In search of the right pressure: the change in volume per atom of NaZnHCl2 (Pmmm)

Calculations with PBE, performed in Quantum ESPRESSO, are used to locate the pressure at which NaZnHCl2 (Pmmm) has a change in volume per atom of -21.23 %, within 0.70 %. Within this study, a crystal can be computed at 5, 10, 15 and 20 GPa only.

A first calculation at 20 GPa yields -24.32 %. The search began at the very edge of the available settings, and that first result fell short. The next step was therefore 10 GPa, and it produced -16.19 %. On a linear estimate from the last two runs, the target lies near 16.2 GPa. The nearest setting on offer is 15 GPa, with a result of -20.75 %. That is close enough to the target of -21.23 %, so the search stops after three runs.

All runs mentioned in the preceding account appear in the table below, listed in the order in which they were performed.

```
pressure (GPa)  change in volume (%)
20                            -24.32
10                            -16.19
15                            -20.75
```